## A search among films that contain tellurium for a given electron affinity

Among 9 films that contain tellurium, we look for an electron affinity of 3.88 eV, within 0.03 eV, and run PBE+D3 in SIESTA on one candidate at a time. A relaxation with PBEsol precedes these calculations and fixes the structures.

Previous calculations supply the band gap for each candidate, listed here.

| candidate | crystal structure | film | band gap (eV) |
|---|---|---|---|
| Zn2TeSe(11-20) | R3m | 4.1 Å | 2.910 |
| ZnHgTeSe(11-20) | P3m1 | 6.5 Å | 1.706 |
| MgZn2Cd2Te5(010) | Imm2 | 8.9 Å | 1.955 |
| Hg2TeSe(11-20) | R3m | 6.7 Å | 1.139 |
| MgCdTeS(11-20) | P3m1 | 4.3 Å | 2.939 |
| CdTe(10-10) | P3_121 | 17.0 Å | 0.796 |
| Zn5Te4Se(100) | Imm2 | 8.5 Å | 2.241 |
| Hg5Te4S(100) | Imm2 | 6.8 Å | 1.189 |
| Cd5Te4S(11-20) | R3m | 9.0 Å | 1.635 |

Earlier results for films that contain tellurium show that those with a larger band gap mostly have a smaller electron affinity. This guides the choice of candidates.

For Cd5Te4S(11-20), the first candidate, we obtain an electron affinity of 3.66 eV. The value falls short, so we move to Hg5Te4S(100), with a smaller band gap of 1.189 eV. It returns 3.81 eV. A linear estimate from the last two results suggests a band gap of about 0.981 eV. Among those left, Hg2TeSe(11-20) is closest with 1.139 eV. Its result is 3.82 eV. Since the value lies below the target, we choose a smaller band gap and calculate CdTe(10-10) (0.796 eV), which gives 3.86 eV. It is the crystal the search is after, so no further candidate is checked.